We ask at which biaxial strain in the (100) plane the band gap of La4Y2O9 (C2/m) reaches 3.71 eV within 0.01 eV, and answer this with PBEsol calculations in Quantum ESPRESSO. We compute this quantity only at -2.25, -1.5, -0.75 and 0 %.

We start at 0 % and obtain 3.76 eV. The search starts at one end of the range, where the value turns out too high. The remaining settings all lie on one side, and the run with -1.5 % returns 3.66 eV. From a linear estimate, the target lies at about -0.75 %. The nearest setting we can use is -0.75 %, and it yields 3.71 eV. The result meets the tolerance, and no further runs are needed.